Finding the biaxial strain in the (001) plane at which TiC (rock salt) reaches a target density

At which biaxial strain in the (001) plane does the density of TiC (rock salt) reach 4.767 g/cm³, within 0.008 g/cm³? We answer this with PBE calculations in CP2K. Only a fixed set of settings can be used. These are -0.75, 0, +0.75 and +1.5 %.

We start at 0 %. The result is 4.879 g/cm³. So far the result is too high. Because stretching a crystal usually lowers its density, the next setting is +0.75 %. It gives 4.824 g/cm³. The linear estimate from the last two runs is about +1.53 %. The closest setting we can use is +1.5 %. There the result is 4.769 g/cm³. It is within the tolerance. So three runs were enough to reach the target.